A mean nearest-neighbour distance of 2.683 Å, within 0.003 Å, is targeted for Cs2TaCl6 (Fm-3m) by varying the share of Cs replaced by K. All runs were made in UPET with PET-OMat-S. It should be kept in mind that calculations are possible at 0, 25, 50, 75 and 100 % and at no other settings.

Starting at 25 %, the result is 2.709 Å. As the result is too high and the direction is not yet clear from one point, 0 % was tried as well. This gives 2.725 Å. A straight line through the last two runs reaches the target at about 66 %. The nearest available setting is 75 %, which gives 2.684 Å. The result is close enough to the target of 2.683 Å, and three runs were needed in total.

A summary of all runs, in the order of execution, is given here.

```json
[
  {"share replaced (%)": 25, "mean nearest-neighbour distance (Å)": 2.709},
  {"share replaced (%)": 0, "mean nearest-neighbour distance (Å)": 2.725},
  {"share replaced (%)": 75, "mean nearest-neighbour distance (Å)": 2.684}
]
```